Calculations with PET-OMat-S in UPET are made for one candidate at a time to find which of 11 crystals of four elements has a volume per atom of 22.5 Å³ to within 0.7 Å³. Candidates and their known mean atomic masses:

| candidate | structure | mean atomic mass (u) |
|---|---|---|
| MnFeNi5Pd | P4/mmm | 63.83 |
| NaLaVO4 | I4mm | 39.55 |
| ZrInCdNi2 | Cmmm | 87.17 |
| Zr7HfC6N2 | C2/m | 57.32 |
| ZrTiNb2Si8 | C222 | 45.80 |
| LaSn2BiO6 | R-3 | 68.13 |
| CdPb2Te2Se | I4mm | 143.50 |
| Sr2CoMoO6 | Fm-3m | 42.61 |
| GaIn2Sb2As | P3m1 | 102.97 |
| Y3Sc4InN8 | Pmmm | 42.09 |
| Ti3NbSi3Ge | Pm | 49.17 |

For crystals of four elements, earlier results link a higher mean atomic mass to a mostly larger volume per atom. The next candidate is chosen on that basis. The first candidate is MnFeNi5Pd. Its volume per atom comes out as 11.8 Å³. Below target. The next candidate, ZrInCdNi2, has a higher mean atomic mass of 87.17 u and returns 17.4 Å³. The last two results, joined by a straight line, point to a mean atomic mass of roughly 108.43 u. Next: GaIn2Sb2As (102.97 u), result 32.1 Å³. Search stopped. Judging by the results and the rule that guided the search, the mean atomic mass of the wanted crystal should lie between 87.17 u and 102.97 u. None of the candidates left untried has a mean atomic mass in that range. The closest result came from ZrInCdNi2, at 17.4 Å³. In total, three runs were made.